The question is at which strain along [110] under uniaxial stress the mean nearest-neighbour distance of VB (rock salt) reaches 2.1380 Å, to within 0.0005 Å. We answer it by calculation with PET-OMat-S in UPET 0.3.1. We should keep in mind that runs can only be made at the following settings: -2.25, -1.5, -0.75 and 0 %.

The first run, at 0 %, gives 2.1419 Å. The value so far is too high. Since stretching a crystal usually moves its atoms apart, the next setting should lie on the side this indicates, and so we take -0.75 %, which gives 2.1382 Å. That lies within the tolerance of the target, so the search ends here.